Calculations with HSE06@PBE in GPAW 26.7.0 were performed for one candidate at a time, in order to identify among 12 crystals of space group Pmmm one whose band gap is 4.7 eV, within 0.2 eV. The structures used had been relaxed beforehand with PBEsol.

Known values of mean atomic mass for the candidates are given in the table.

```
candidate    mean atomic mass (u)
Al3InN4                      31.5
NaMgHBr2                     41.6
KMgHBr2                      44.8
K2SnPbIBr5                   93.1
Zr3HfO8                      48.3
Rb2SnPbIBr5                 102.3
CsCaI2Br                    101.3
Ba3Sr2CdO6                   66.3
Cs2SnPbIBr5                 111.8
BaSrZrHfO6                   59.1
Y3InN4                       54.7
BaSrZrSnO6                   53.1
```

Among crystals of space group Pmmm, a higher mean atomic mass has been found in earlier results to go mostly with a smaller band gap, and the choice of candidates was guided accordingly. The search was begun with K2SnPbIBr5, for which 1.0 eV was obtained. This result is too low, so a candidate with a lower mean atomic mass was taken next: NaMgHBr2, with a mean atomic mass of 41.6 u. It gave 4.8 eV. This crystal is thus the one that was looked for, and no further candidates were calculated.